Using VASP with SCAN, we search for the strain along the line at right angles to a shortest lattice vector under uniaxial stress giving GaInSe2 (single layer) a minimum direct gap of 1.74 eV, within 0.01 eV. Structural relaxation was done separately, with PBE. Runs can only be done at -1.6, -0.8, 0, +0.8 and +1.6 %.

The first run, at 0 %, gives 1.80 eV.

The value is above the target. With only one point, the direction is unclear, so we try -1.6 % and get 1.90 eV.

From a straight line through the two latest results, the target should lie near +0.96 %. The closest setting, +0.8 %, gives 1.74 eV.

This lies within the tolerance of the target, so the search ends after three runs.